**Finding the biaxial strain in the (001) plane that gives ZnO (zinc blende) a set volume per atom**

For ZnO (zinc blende), we search for the biaxial strain in the (001) plane that brings the volume per atom to 11.696 Å³. A result within 0.007 Å³ counts as a match. The method is PBEsol, and the program is SIESTA. Only the following settings are possible for the runs: -2, -1, 0, +1 and +2 %.

The first run is at 0 %. It gives 11.822 Å³. It is known that stretching a crystal usually gives it more volume. The current value is too high, so the next setting was -1 %. This run gave 11.776 Å³. A linear estimate from the last two runs gives about -2.7 %. The closest setting we have is -2 %. The run there gives 11.694 Å³. So the target of 11.696 Å³ is met within the tolerance. It took three runs.